Which of the crystals with the rock-salt structure reaches the wanted maximum zone-centre phonon frequency without LO shift

We searched 11 crystals with the rock-salt structure for one with a maximum zone-centre phonon frequency without LO shift of 263.24 cm⁻¹, to within 8.00 cm⁻¹. Candidates were calculated one after the other with MS2 in VASP.

Below, the candidates are listed together with their mean nearest-neighbour distance from earlier calculations.

| candidate | mean nearest-neighbour distance (Å) |
|---|---|
| InAs | 2.8246 |
| SnSe | 2.9866 |
| CaSe | 2.9733 |
| PbTe | 3.2268 |
| AlAs | 2.6185 |
| LaP | 3.0185 |
| LaTe | 3.2138 |
| BaTe | 3.5156 |
| SrSe | 3.1338 |
| YbTe | 3.1289 |
| ScN | 2.2495 |

The choice is guided by earlier results for crystals with the rock-salt structure: those with a larger mean nearest-neighbour distance mostly have a lower maximum zone-centre phonon frequency without LO shift.

1. We started with InAs, which gives 113.50 cm⁻¹.
2. Too low a value calls for a smaller mean nearest-neighbour distance. The next candidate is ScN, at 2.2495 Å, and it gives 338.63 cm⁻¹.
3. This is too high, so the next candidate should have a larger mean nearest-neighbour distance. We chose AlAs, with a mean nearest-neighbour distance of 2.6185 Å, which gives 168.36 cm⁻¹.

The search did not yield a suitable crystal for the target of 263.24 cm⁻¹. Based on the values obtained and the rule used to choose candidates, such a crystal should have a mean nearest-neighbour distance between 2.2495 Å and 2.6185 Å. There is no untried candidate in this range. The nearest value was that of ScN, 338.63 cm⁻¹.